# Target effective hole mass in crystals of two elements

Target: an effective hole mass of 0.66 mₑ, within 0.04 mₑ. Candidates: 12 crystals of two elements. Method: r2SCAN in VASP, one candidate at a time. The following table gives the known band gap of the candidates. All values are from earlier calculations.

| candidate | band gap (eV) |
|---|---|
| TaN (I4_1md) | 0.74 |
| BiF3 (ReO3 type) | 3.51 |
| SiO2 (Pbcn) | 6.72 |
| SiSe2 (P6_222) | 1.27 |
| GeSe2 (P4_12_12) | 1.36 |
| Al2O3 (R-3c) | 7.18 |
| Ru2Ge3 (P-4c2) | 0.46 |
| MgO (P6_3mc) | 4.32 |
| Si11Ge (Cm) | 0.60 |
| BiBr3 (P6_3/m) | 3.04 |
| Ga2O3 (Ia-3) | 3.17 |
| SiGe (zinc blende) | 0.78 |

In earlier results for crystals of two elements, the band gap and the effective hole mass mostly rise together. A larger band gap points to a larger effective hole mass. This guides the search.

1. First we calculate Al2O3. The effective hole mass is 1.07 mₑ.
2. Above the target, so we move to a smaller band gap. MgO has 4.32 eV and gives 1.14 mₑ.
3. Against the rule of thumb, MgO moved away from the target. Other factors than band gap matter too. We go on. Since the result is above the target, we look for a smaller band gap. GeSe2, at 1.36 eV, gives 0.67 mₑ.

This crystal is the match. The search took three runs.